# Adjusting the biaxial strain in the plane normal to [001] to obtain a target energy above the undeformed crystal for ScAl3 (Cu3Au type)

Calculations with PBE in the unnamed plane-wave code were used to establish the biaxial strain in the plane normal to [001] at which ScAl3 (Cu3Au type) attained an energy above the undeformed crystal of 13 meV/atom, with a tolerance of 1 meV/atom. The grid of settings comprised +1.2, +1.8, +2.4 and +3 % only.

The search began at +1.8 %, where the value was 7 meV/atom.

The run so far had given a value that was too low. The next setting, +2.4 %, was taken on the side indicated because the energy rises as the crystal is deformed further. It yielded 12 meV/atom. This agreed with the target of 13 meV/atom within the tolerance, and no more runs were needed after two runs.